# Finding the biaxial strain in the (001) plane that gives Ta2CS (Amm2) the wanted density

At which biaxial strain in the (001) plane does the density of Ta2CS (Amm2) reach 11.648 g/cm³, within 0.010 g/cm³? We answer this with MACE-MPA-0 calculations in MACE 0.3.16. The workflow accepts only 0, +0.8, +1.6 and +2.4 % as settings, so the answer has to come from this list.

The first run, at 0 %, gives 11.784 g/cm³. The current value is too high. Physics tells us that stretching a crystal usually lowers its density. On that basis we pick +1.6 % next and get 11.643 g/cm³. The result falls within the tolerance, and we stop after two runs.